The task is to find the shear strain between [100] and [001] at which the band gap of BaTiO3 (P4mm) reaches 3.586 eV, within 0.008 eV. HSE06 calculations in VASP 6.6.1 provide the answer. The available runs cover 0, +1.8, +3.6 and +5.4 % and no settings in between.

The first run, at 0 %, gives 3.349 eV. The search opens at the extreme end of the range, and the result there is too low. That leaves settings on one side only. We run +3.6 % next and obtain 3.588 eV. This meets the target: +3.6 % gives 3.588 eV, after two runs. Interpolation places exactly 3.586 eV at about +3.57 %.